To find the pressure that brings the change in volume per atom of CuAg2Sn (P3m1) to -7.19 % (within 0.30 %), I ran a series of MACE-MPA-0 calculations in MACE 0.3.16. For this I'm restricted to runs at 2, 4, 6 and 8 GPa.

At 2 GPa the first calculation gives -2.76 %. With the first run placed at one end of the range of settings and its result too high, all remaining candidates lie on a single side. Among them, 4 GPa comes next, and it gives -5.09 %. Fitting a straight line to the last two points puts the target near 5.8 GPa, so I ran the closest available setting, 6 GPa, and got -7.07 %. That falls inside the tolerance, and the search took three runs in total.